## Screening crystals of space group R3c that contain sulfur for a given formation energy

This section searches 15 crystals of space group R3c that contain sulfur for a crystal with a formation energy of -0.29 eV/atom, allowing a deviation of 0.03 eV/atom. Calculations with PBEsol in VASP 6.6.1 are carried out for one candidate after another.

The following table summarizes the mean nearest-neighbour distance of the candidates, as obtained in earlier calculations.

```
candidate,mean nearest-neighbour distance (Å)
Li3SbS3,2.40
Cu3SbS3,2.27
NbAgS3,2.36
Cu3AsS3,2.23
GaInS3,2.41
SiPbS3,2.22
Na3SbS3,2.62
SiSnS3,2.21
AlGaS3,2.37
FeSbS3,2.30
Au3SbS3,2.35
NaTaS3,2.41
AlInS3,2.42
LiSbS3,2.48
Au3PS3,2.23
```

Among crystals of space group R3c that contain sulfur, a larger mean nearest-neighbour distance has mostly gone with a lower formation energy in earlier results, and the search makes use of this.

1. The first calculation is made for Au3PS3 and yields -0.05 eV/atom.
2. The value exceeds the target. The next choice is FeSbS3, which has a larger mean nearest-neighbour distance of 2.30 Å, and the calculation gives -0.27 eV/atom.

This crystal meets the target of -0.29 eV/atom within the tolerance, and the search ends after two runs.